## Dependence of the effective hole mass of Zr2Hf2Se5S3 (P3m1) on the biaxial strain in the (0001) plane

For Zr2Hf2Se5S3 (P3m1), the biaxial strain in the (0001) plane is varied until the calculated effective hole mass equals 0.286 mₑ within 0.003 mₑ. All runs use r2SCAN in VASP. The atomic positions and cell shapes were optimized in advance with another method, PBE+D3(BJ). Calculations are available only at the settings 0, +1, +2 and +3 %.

At +1 %, the first calculation yields 0.292 mₑ.

The value is above the target, and one result alone does not indicate the direction to go. A second run at +3 % gives 0.562 mₑ.

The last step went in the wrong direction, so the next run is made on the other side, at 0 %. It gives 0.284 mₑ.

That result is within the tolerance, and the search is complete after three runs.

Interpolation between the runs suggests that 0.286 mₑ is reached precisely at about +0.25 %.